## Finding the biaxial strain in the (0001) plane that gives Ti6AlSiC4 (P-6m2) a chosen density

The goal is to find the biaxial strain in the (0001) plane that gives Ti6AlSiC4 (P-6m2) a density of 4.282 g/cm³, within 0.010 g/cm³. Calculations with PBEsol in Quantum ESPRESSO are used for this. Results can be computed for 0, +1, +2 and +3 %, but not for any other setting.

A first run is made at 0 %. It gives 4.474 g/cm³. So far the result is too high. Since stretching a crystal usually lowers its density, the next setting should be +1 %. The run with +1 % gives 4.409 g/cm³.

Following a straight line through the last two points, the target lies near +3.0 %. The next run is therefore at +3 %. It gives 4.284 g/cm³. This result is within the tolerance of the target. The search ends here.